In this protocol the minimum direct gap of 12 crystals of three elements is calculated one crystal after the other with LDA in CP2K 2026.2 until one of them reaches 1.52 eV within 0.10 eV. The geometries entering the calculations had been obtained earlier by relaxation with PBEsol.

The table below gives the known mean atomic mass of all candidates.

```json
[
  {"candidate": "Si2GeN4", "structure": "Pm", "mean atomic mass (u)": 26},
  {"candidate": "SiGeO4", "structure": "P2_1", "mean atomic mass (u)": 27},
  {"candidate": "Mg5PbS6", "structure": "P3m1", "mean atomic mass (u)": 43},
  {"candidate": "CdAl2O4", "structure": "spinel", "mean atomic mass (u)": 33},
  {"candidate": "MgZn2O3", "structure": "P-3m1", "mean atomic mass (u)": 34},
  {"candidate": "Cd5PbS6", "structure": "P3m1", "mean atomic mass (u)": 80},
  {"candidate": "Sc2AlN3", "structure": "Immm", "mean atomic mass (u)": 26},
  {"candidate": "Ga3InO6", "structure": "Pc", "mean atomic mass (u)": 42},
  {"candidate": "Ag2GeS3", "structure": "Cmc2_1", "mean atomic mass (u)": 64},
  {"candidate": "Y3AlO6", "structure": "R3", "mean atomic mass (u)": 39},
  {"candidate": "MgCd2Se3", "structure": "I-4m2", "mean atomic mass (u)": 81},
  {"candidate": "Si2Ge3Sn", "structure": "Imm2", "mean atomic mass (u)": 65}
]
```

In earlier results for crystals of three elements, those with a higher mean atomic mass have mostly shown a smaller minimum direct gap, and the selection of candidates relies on this.

The calculation for Si2GeN4, the first candidate, yields 4.04 eV.

Since the result lies above the target, we turn to a crystal with a higher mean atomic mass, namely Ag2GeS3 at 64 u. It gives 0.46 eV.

This is too low, so the next candidate should have a lower mean atomic mass. We choose Mg5PbS6, whose mean atomic mass is 43 u, and obtain 1.53 eV.

The crystal therefore matches the target within the tolerance and is the one the search was looking for.